**Finding a given effective electron mass among crystals of four elements**

The target is an effective electron mass of 0.23 mₑ, within 0.03 mₑ. The candidates are 9 crystals of four elements. They are calculated one after the other with PBE in Quantum ESPRESSO. For each candidate, the band gap is known from earlier calculations. The table shows these values.

| candidate | band gap (eV) |
|---|---|
| Sr2MgWO6 (I4/m) | 3.0 |
| Zn2WMoO8 (I-4) | 2.7 |
| LaScAs2O8 (I-4m2) | 3.3 |
| AlGaIn2Se6 (Cm) | 0.5 |
| Ag6MoSiO8 (R3) | 0.8 |
| Cs4ZrSnI12 (R-3m) | 0.6 |
| La2YScO6 (P-3m1) | 1.9 |
| Ta2PbAs2O9 (I4/mmm) | 1.9 |
| NaLiSb2F12 (R-3m) | 4.7 |

Earlier work on crystals of four elements links band gap to effective electron mass. A larger band gap mostly comes with a larger effective electron mass. The choice of candidates follows this.

We start with Sr2MgWO6, which gives 1.24 mₑ. This is too high. The next candidate should have a smaller band gap. AlGaIn2Se6, at 0.5 eV, gives 0.15 mₑ. A straight line through the two latest results hits the target at a band gap of roughly 0.7 eV. The best match left is Cs4ZrSnI12 with 0.6 eV. Its value is 0.46 mₑ. The range from 0.5 eV to 0.6 eV is where the wanted band gap should lie. That range follows from the results so far and the rule that guided the search. It contains no untried candidate. The closest result was 0.15 mₑ, for AlGaIn2Se6. The search ends here without a match.